Among 13 crystals of three elements, which one has a band gap of 6.71 eV to within 0.20 eV? I find out by calculating candidates one by one with PBE0@PBE, in GPAW. Before these calculations I relaxed the crystal structures with a different method, PBE. I list the candidates with their mean atomic mass, which is known in advance.

| candidate | mean atomic mass (u) |
|---|---|
| ZnP2O6 (C2/c) | 24.81 |
| Si3Ge3N8 (P-6) | 29.59 |
| Zr3HfS8 (P1) | 59.05 |
| Sr2Pt3O8 (R-3m) | 68.34 |
| Ca3PbF8 (Pm-3m) | 39.95 |
| AlInO3 (R32) | 37.96 |
| Si2GeN4 (I-42d) | 26.40 |
| AgBiS2 (R-3m) | 95.24 |
| LuAlO3 (R3m) | 49.99 |
| Ga2PbO4 (Ama2) | 58.66 |
| AlInAs2 (P-4m2) | 72.91 |
| CaPbTe2 (P4/mmm) | 125.62 |
| LuTaO4 (R-3m) | 69.99 |

For crystals of three elements, earlier results show that a smaller band gap mostly comes with a higher mean atomic mass. This guides my choice among the candidates. Beginning with CaPbTe2, I get 2.04 eV. To bring the value up I take Zr3HfS8, whose mean atomic mass of 59.05 u is lower. It yields 2.42 eV. Too low. I therefore pick ZnP2O6, whose mean atomic mass is lower at 24.81 u, and obtain 7.47 eV. From the last two results, a straight line points to a mean atomic mass of about 29.96 u. I take Si3Ge3N8, whose mean atomic mass of 29.59 u is the closest remaining, and get 5.25 eV. That is too low, so I turn to a crystal with a lower mean atomic mass: Si2GeN4, whose mean atomic mass is 26.40 u. It gives 5.31 eV. After five runs, I have not found a suitable crystal. The results and the search rule place the mean atomic mass of the wanted crystal between 24.81 u and 26.40 u, and no candidate left untried lies in that interval. The nearest value I obtained was 7.47 eV, for ZnP2O6.